One candidate at a time, the maximum zone-centre phonon frequency without LO shift of 12 crystals with the zinc-blende structure is calculated with SCAN in VASP until one comes to 526 cm⁻¹ within 10 cm⁻¹.

The table sets out the mean nearest-neighbour distance of every candidate, as known from earlier calculations.

\begin{tabular}{lr}
\hline
candidate & mean nearest-neighbour distance (Å) \\
\hline
BeSe & 2.2318 \\
GaP & 2.3617 \\
GaAs & 2.4535 \\
InAs & 2.6366 \\
ZnTe & 2.6350 \\
InP & 2.5486 \\
GeSn & 2.6547 \\
GaSb & 2.6545 \\
MgTe & 2.7936 \\
InN & 2.1619 \\
BeTe & 2.4425 \\
MgO & 1.9689 \\
\hline
\end{tabular}

The choice is guided by earlier results for crystals with the zinc-blende structure: where the mean nearest-neighbour distance is larger, the maximum zone-centre phonon frequency without LO shift is mostly lower.

Starting with InN, the calculated maximum zone-centre phonon frequency without LO shift is 487 cm⁻¹. Too low, so the search moves to a smaller mean nearest-neighbour distance and takes MgO, with 1.9689 Å. The result is 519 cm⁻¹. This crystal is the one sought, and the search ends.